Target electron affinity: a search among single layers

We are looking among 15 single layers for one with an electron affinity of 5.5 eV, give or take 0.1 eV. Candidates are calculated one by one with PBEsol in GPAW. The crystal structures had been relaxed beforehand with rev-vdW-DF2. For each candidate, the band gap from earlier calculations is listed below.

| candidate | band gap (eV) |
|---|---|
| MnGeCl6 | 0.75 |
| BN | 4.63 |
| WTe2 | 1.11 |
| CrGaS2Br2 | 0.37 |
| InI | 2.18 |
| Sn4SeS3 | 0.88 |
| WMoTe4 | 1.08 |
| WMoTe2Se2 | 1.27 |
| TiGeO3 | 1.83 |
| NiI2 | 0.21 |
| PbBr2 | 2.76 |
| CrBr3 | 1.50 |
| MnCl2 | 1.87 |
| MoCl3 | 0.37 |
| PbSe | 1.17 |

For single layers, earlier results point to a trend: as the band gap goes up, the electron affinity mostly goes down. So a larger band gap suggests a smaller electron affinity, and we pick accordingly. We start with MnCl2. Its electron affinity is 4.3 eV. We fell short, so the next pick has a smaller band gap. That is MnGeCl6, with 0.75 eV, giving 5.4 eV. So this is the one, and the search ends here.